## Identifying a crystal with the required minimum direct gap from among crystals of three elements

The task is to find which of 14 crystals of three elements has a minimum direct gap of 2.388 eV, to within 0.100 eV. The minimum direct gap is calculated for one candidate at a time with GLLB-SC in GPAW. Relaxed structures from r2SCAN+D3(BJ) served as the starting point for these calculations. Known values of mean atomic mass for the candidates are as follows.

\begin{tabular}{lrr}
\hline
candidate & structure & mean atomic mass (u) \\
\hline
Ga2SeS & P6\_3mc & 62.6 \\
Ga4Se3S & Cm & 68.5 \\
ZrHf4Se10 & C2/m & 106.3 \\
NbS2Cl2 & C2/m & 45.6 \\
BiTeCl & P6\_3mc & 124.0 \\
W2MoS6 & Cm & 72.9 \\
WMoSe4 & Cm & 99.3 \\
In4SeS3 & P-3m1 & 79.3 \\
Ga8Te3Se5 & P3m1 & 83.5 \\
HfPtS4 & C2/m & 83.6 \\
SbTeI & P2\_1/c & 125.4 \\
AlPS4 & I222 & 31.0 \\
AlBN2 & Pmm2 & 16.5 \\
AgNO2 & Imm2 & 38.5 \\
\hline
\end{tabular}

Among crystals of three elements, a higher mean atomic mass has generally gone with a smaller minimum direct gap in earlier results, and the search is steered accordingly.

1. The first calculation, for W2MoS6, yields 1.480 eV.
2. Next comes NbS2Cl2, chosen for its lower mean atomic mass of 45.6 u because the last result was too low, and it yields 2.448 eV.

This is the crystal sought, and the search ends after two runs.